**Which of the crystals that contain gallium has the wanted minimum direct gap**

The task is to find, among 8 crystals that contain gallium, a crystal whose minimum direct gap is 2.22 eV to within 0.08 eV. The minimum direct gap is computed with PBEsol+U in VASP 6.6.1, one crystal after another.

Before starting, it helps to collect what earlier calculations tell us about the volume per atom of each candidate:

| candidate | structure | volume per atom (Å³) |
|---|---|---|
| AlGaCu2Se4 | I-4 | 21.445 |
| GaCuO2 | P6_3/mmc | 10.901 |
| Zn2GaPN4 | I-4 | 10.155 |
| AlGaCu2S4 | I-4 | 18.199 |
| AlGaCu2Te4 | I-4 | 26.901 |
| ScZnGaO4 | R3m | 11.091 |
| AlGaCu2O4 | C2/m | 10.368 |
| GaCuSe2 | I-42d | 21.521 |

For crystals that contain gallium, earlier results suggest a simple rule: a larger volume per atom usually means a smaller minimum direct gap. We let this rule steer the search. The first calculation, for AlGaCu2Se4, gives 0.88 eV. The result is below target, so GaCuO2, with a smaller volume per atom of 10.901 Å³, is next. It gives 2.29 eV. This is the crystal that meets the target of 2.22 eV, so the search is complete.